Which of 11 crystals of space group P2/m has a minimum optical phonon frequency of 132.9 cm⁻¹, within 4.0 cm⁻¹? The minimum optical phonon frequency is calculated with r2SCAN+D3(BJ) in the unnamed plane-wave code, one candidate at a time. Table: mean nearest-neighbour distance for each candidate, taken from earlier calculations.

| candidate | mean nearest-neighbour distance (Å) |
|---|---|
| SiSeS | 2.3569 |
| ZrSnS4 | 2.5537 |
| SiGeSn2O8 | 1.8714 |
| YSc2InN4 | 2.2792 |
| BiSbTe3 | 3.0459 |
| Bi4Te4SeS | 3.0307 |
| As4Te4SeS | 2.7695 |
| ZrSeS | 2.6051 |
| SnSeS | 2.6223 |
| GeSeS | 2.4580 |
| Sb4Te4SeS | 2.9524 |

Earlier results for crystals of space group P2/m show that those with a larger mean nearest-neighbour distance mostly have a lower minimum optical phonon frequency. This guides the choice of the next candidate.

1. For the first candidate, GeSeS, the result is 95.7 cm⁻¹.
2. This is too low, so the next candidate has a smaller mean nearest-neighbour distance: YSc2InN4, at 2.2792 Å. It gives 120.4 cm⁻¹.
3. Below the target: the next choice is SiGeSn2O8, with a smaller mean nearest-neighbour distance of 1.8714 Å, giving 134.4 cm⁻¹.

This crystal is the one sought, and the search ends.